Setting the mean nearest-neighbour distance of Ta2PdSe3S3 (single layer) by adjusting the strain along the line at right angles to a shortest lattice vector under uniaxial stress

At which strain along the line at right angles to a shortest lattice vector under uniaxial stress does the mean nearest-neighbour distance of Ta2PdSe3S3 (single layer) reach 2.483 Å, within 0.001 Å? Calculations with PBE in VASP answer this. Runs are possible at 0, +1.2, +2.4 and +4.8 % and at no other setting.

Starting at +1.2 %, we obtain 2.466 Å. It is known that stretching a crystal usually moves its atoms apart. Since the value so far is too low, this points the search toward +2.4 %, and that setting gives 2.471 Å. A straight line through the last two runs reaches the target at about +5.3 %. The nearest available setting is +4.8 %, which gives 2.483 Å. This meets the target of 2.483 Å within the tolerance, and the search ends.